# Which of the crystals of space group P3m1 that contain selenium comes closest to the wanted minimum direct gap

This search runs through 9 crystals of space group P3m1 that contain selenium to find a minimum direct gap of 1.38 eV, allowing 0.08 eV. Calculations with HSEsol in VASP are done for one crystal at a time. The geometries come from an earlier relaxation with PBEsol.

Known values of mean atomic mass for the candidates are listed below.

| candidate | mean atomic mass (u) |
|---|---|
| MgCd2SeS2 | 65 |
| CdPb2SeS2 | 112 |
| MgHg2SeS2 | 95 |
| Zn2TeSe | 84 |
| Mg3Te2Se | 68 |
| BeCdTeSe | 82 |
| MgZn2SeS2 | 50 |
| Cd2HgSeS2 | 95 |
| HgCdSe2 | 118 |

For crystals of space group P3m1 that contain selenium, earlier results indicate that the minimum direct gap is mostly smaller where the mean atomic mass is higher. This serves as a guide. For the first candidate, Mg3Te2Se, the calculated minimum direct gap is 2.58 eV. The result exceeds the target. The next candidate should have a higher mean atomic mass, and MgHg2SeS2, at 95 u, is chosen. It yields 0.68 eV. A straight line through the last two results puts the target at a mean atomic mass of about 85 u. Of the remaining candidates, Zn2TeSe is nearest, with 84 u. It gives 1.41 eV. The target was 1.38 eV. This crystal meets it within the tolerance, so the search stops here.